Problem: among 9 crystals of the CsCl type, find one with a lattice parameter a within 0.07 Å of 2.98 Å. Method: LDA, in VASP 6.6.1, calculating one candidate after another.

For each candidate, the mean atomic mass is known in advance. It is listed here.

| candidate | mean atomic mass (u) |
|---|---|
| BaSr | 112.5 |
| SrTl | 146.0 |
| ZrRu | 96.1 |
| LiF | 13.0 |
| CsI | 129.9 |
| MgW | 104.1 |
| FeO | 35.9 |
| SnS | 75.4 |
| CsCl | 84.2 |

Earlier calculations on crystals of the CsCl type show that the lattice parameter a mostly increases with the mean atomic mass. This rule, which we apply only to crystals of the CsCl type, guides the choice.

A calculation for BaSr comes first and yields 4.70 Å. We are above the target, so we move to FeO, with a lower mean atomic mass of 35.9 u. Its result is 2.58 Å. The value falls short, which points to a crystal with a higher mean atomic mass. For CsCl (mean atomic mass 84.2 u) the calculation yields 3.98 Å. The result is above the target. The next candidate should have a lower mean atomic mass, so we take SnS (75.4 u) and obtain 3.46 Å. After four runs, the search ends without finding the crystal. The rule we followed and the values already computed point to a mean atomic mass somewhere between 35.9 u and 75.4 u. None of the remaining candidates lies in that window. Of all the results, that of FeO came closest, at 2.58 Å.